# Tuning the density of PdPb2 (I4/mcm) through the strain along [001] under uniaxial stress

We seek the strain along [001] under uniaxial stress at which PdPb2 (I4/mcm) attains a density of 11.676 g/cm³, within 0.010 g/cm³, using PET-OMat-S calculations in UPET. Calculations are, however, available only at -3, -1.5, 0, +1.5 and +3 %, so the answer must be drawn from these settings alone.

The first run, at 0 %, gives 11.768 g/cm³. +1.5 % is the setting taken next. The reasoning is straightforward: the value is at present too high, and stretching a crystal usually lowers its density. At +1.5 % the calculation gives 11.705 g/cm³. The direction was correct and the distance insufficient. A run at +3 %, further along, gives 11.645 g/cm³. Although the target of 11.676 g/cm³ is bracketed by the results for +1.5 % and +3 %, two neighbouring settings, it is not matched within the tolerance by either. The best available is +1.5 %, at 11.705 g/cm³. A linear estimate places the target at about +2.2 %.